## Setting the mean nearest-neighbour distance of Al2SbAs (P-4m2) by varying the share of As replaced by P

Sought: the share of As replaced by P that brings the mean nearest-neighbour distance of Al2SbAs (P-4m2) to 2.5408 Å, within 0.0030 Å. Each run uses PET-MAD-S 1.6 in UPET 0.3.1. Runs are restricted to 0, 25, 50, 75 and 100 %, and the search is confined to these settings.

A first run at 100 % yields 2.4809 Å.

Since the first run already used an end setting and fell short, the remaining candidates all lie on one side of it. Of these, 75 % was tried next and gave 2.4849 Å.

The result moved the right way, though not far enough. At 25 %, the next run gives 2.5145 Å.

That moved toward the target without reaching it, so the search goes on to 0 %, which gives 2.5394 Å.

That result is within the tolerance, and the search stops after four runs.